# Setting the band gap of Ba2MgI2Cl4 (I4/mmm) by varying the pressure

Calculations with PBEsol in VASP are used to find the pressure at which the band gap of Ba2MgI2Cl4 (I4/mmm) equals 3.400 eV within 0.010 eV. The choice is limited to 0, 0.5, 1, 1.5 and 2 GPa, since calculations are possible at these settings and at no others.

First, 0 GPa: the run gives 3.552 eV. The first run used the setting at one end of the range, and its result was too high. Only settings on one side remain, so the next run used 1 GPa, which gave 3.448 eV. By a straight line through the last two runs, the target lies at about 1.46 GPa. Taking the nearest setting, 1.5 GPa, the result is 3.400 eV. This is within the tolerance. The search is complete after three runs.